The objective was an effective electron mass of 0.15 mₑ, within 0.01 mₑ, from one of 8 crystals of space group P3m1. Candidates were calculated one after another in CP2K with rev-vdW-DF2. The geometries used were taken from prior relaxations with r2SCAN.

From earlier calculations, the band gap was available for every candidate:

```
candidate  band gap (eV)
MgZnSeS            1.774
AlGa4BN6           2.410
Mg4SiGeO8          3.999
Zn3Te2Se           0.419
SiC                2.116
Al5BN6             4.226
Sc5BN6             1.477
SnC                1.673
```

The choice was guided by earlier results for crystals of space group P3m1, among which a larger band gap mostly went with a larger effective electron mass.

1. MgZnSeS was calculated first. Its effective electron mass came out at 0.17 mₑ.
2. The value was above the target. SnC followed, with a smaller band gap of 1.673 eV, and yielded 0.14 mₑ.

The result met the target of 0.15 mₑ within the tolerance, so this was the crystal being sought.